## Which strain along [11-20] under uniaxial stress gives ZrNb5CN5 (P3m1) the wanted volume per atom

This search looks for the strain along [11-20] under uniaxial stress that gives ZrNb5CN5 (P3m1) a volume per atom of 10.89 Å³, within 0.01 Å³. Each run is a calculation with PBEsol in VASP 6.6.1. The calculations could be run only at 0, +1, +2 and +3 %.

At +3 %, the first calculation yields 10.91 Å³. So far the value is too high. Physics tells us that stretching a crystal usually gives it more volume. That points the search toward +2 %. The run there gives 10.85 Å³. No setting hits the target. The results for +2 % and +3 %, two neighbouring settings, bracket 10.89 Å³. Both miss by more than the tolerance. The nearest is +3 %, which gives 10.91 Å³. Drawing a straight line between the two results puts the target at roughly +2.7 %.